Using r2SCAN in VASP, we search for the pressure that gives AlIn3Cu4O8 (P2/m) a density of 6.297 g/cm³, within 0.010 g/cm³. The choice is limited to 0, 2, 4 and 6 GPa, because runs were possible only at these settings.

The first run, at 0 GPa, gives 6.128 g/cm³.

Up to this point the value was too low. It is known that pressure raises the density, so the search moved to 2 GPa and obtained 6.214 g/cm³.

A linear estimate based on the last two runs points to about 3.9 GPa. We therefore run at 4 GPa, the closest available setting, and obtain 6.296 g/cm³.

This meets the target within the tolerance, which ended the search.